The task is to find a density of 5.7 g/cm³, within 0.2 g/cm³, among 15 crystals of space group Pm that contain nitrogen. Candidates are calculated one at a time using r2SCAN in VASP 6.6.1.

For every candidate, the mean atomic mass is known beforehand and given below.

```
candidate,mean atomic mass (u)
In6As4PN,86.1
Ga3In2B3N8,36.5
NbMo3C2N2,54.1
Hf2Ti2CN,79.8
Ta3Nb3C5N,74.6
ZrHfTi2Mo2N6,53.4
MgSiGeSnN4,37.5
ScAlIn4N6,51.3
SiGeSn4N8,49.1
Al2In3AsP2N2,56.3
GaIn3N4,58.8
KNaH4N2,11.8
HfTiN,80.1
TaNb3P3N,70.8
ZrZnAl2N4,33.3
```

In earlier results for crystals of space group Pm that contain nitrogen, the mean atomic mass and the density mostly rose together, with a higher mean atomic mass matching a higher density. This informs which candidate comes next.

1. We begin with NbMo3C2N2, which gives 8.6 g/cm³.
2. This is too high, so the next candidate has a lower mean atomic mass: ZrZnAl2N4, with 33.3 u. It gives 4.6 g/cm³.
3. A straight line through the last two results puts the target at a mean atomic mass of about 39.0 u. Of the remaining candidates, MgSiGeSnN4 comes nearest (37.5 u), and it gives 4.9 g/cm³.
4. To raise the value, the next candidate has a higher mean atomic mass. This is SiGeSn4N8 at 49.1 u, giving 5.5 g/cm³.

The result is close enough to 5.7 g/cm³, and this crystal completes the search.